## Choosing the pressure that gives TiPbTeO2 (I4mm) a wanted density

We look for the pressure at which TiPbTeO2 (I4mm) has a density of 8.00 g/cm³. A deviation of up to 0.07 g/cm³ is accepted. The calculations use PBE in CP2K 2026.2. The available settings are limited to 0, 5, 10 and 20 GPa.

We begin with a run at 0 GPa. This gives 7.52 g/cm³.

The last value was too low. It is known that pressure raises the density. We therefore try 10 GPa. With this setting the result is 8.34 g/cm³.

Drawing a straight line through the last two results gives about 5.9 GPa for the target. The nearest setting available is 5 GPa. It yields 7.97 g/cm³.

The result lies within the tolerance. The search took three runs in total.